Using Quantum ESPRESSO at the PBEsol level, I search for the biaxial strain in the (0001) plane that brings the volume per atom of SiGe (R-3m) to 21.436 Å³, with a tolerance of 0.050 Å³. Only the settings -0.75, 0, +0.75 and +1.5 % could be computed, so the answer has to be chosen from among them.

I begin at 0 %, where I find 21.297 Å³.

At this point my result was too low. It is known that stretching a crystal usually gives it more volume, so the next setting I chose was +0.75 %, and it yielded 21.552 Å³.

No setting met the target. The target of 21.436 Å³ lies between the results for 0 % and +0.75 %, which are neighbouring settings, but neither result is within the tolerance. The closest is +0.75 %, with 21.552 Å³. A linear interpolation between the two suggests the target would be reached at about +0.41 %.